## Screening oxygen vacancies for a target defect formation energy

I was looking for one among 12 oxygen vacancies with a defect formation energy of 2.6 eV, to within 0.2 eV. Each candidate was calculated in turn in VASP 6.6.1 using r2SCAN+D3(BJ).

The table below lists the outward shift of the neighbours of each candidate, taken from earlier calculations.

| candidate | crystal structure | defect | mean outward shift of neighbours (Å) |
|---|---|---|---|
| ZnCdH4O4 | P2/m | O vacancy (3-fold site), cell of 29 atoms | -0.9 |
| HfO2 | CdI2 type | O vacancy, cell of 26 atoms | 0.0 |
| BaP2H4O4 | Ccce | O vacancy, cell of 43 atoms | -0.2 |
| Hg2SO4 | P2/c | O vacancy (site 1 of 2), cell of 27 atoms | -0.3 |
| Nb2PdS3O3 | Cm | O vacancy (site 2 of 3), cell of 26 atoms | 0.0 |
| ZrO2 | CdI2 type | O vacancy, cell of 26 atoms | 0.0 |
| CdSn5O6 | Pmm2 | O vacancy (site 4 of 4), cell of 23 atoms | -0.1 |
| SbOF | Pnma | O vacancy, cell of 23 atoms | -0.1 |
| BiClO | P4/nmm | O vacancy, cell of 23 atoms | 0.0 |
| AgNO2 | Imm2 | O vacancy, cell of 31 atoms | -0.4 |
| As3H5O10 | P-1 | O vacancy (site 2 of 5), cell of 35 atoms | -1.0 |
| MgSn3O4 | I4mm | O vacancy, cell of 31 atoms | 0.0 |

For oxygen vacancies, a larger outward shift of the neighbours had mostly gone with a higher defect formation energy in earlier results. I chose candidates with that in mind.

I started with the O vacancy in BiClO, which gave 4.2 eV. Too high, so I moved to a smaller outward shift of the neighbours and tried the O vacancy in Hg2SO4, whose outward shift of the neighbours is -0.3 Å. The result was 2.6 eV. The result was within the tolerance, so the search among the crystals ended here after two runs.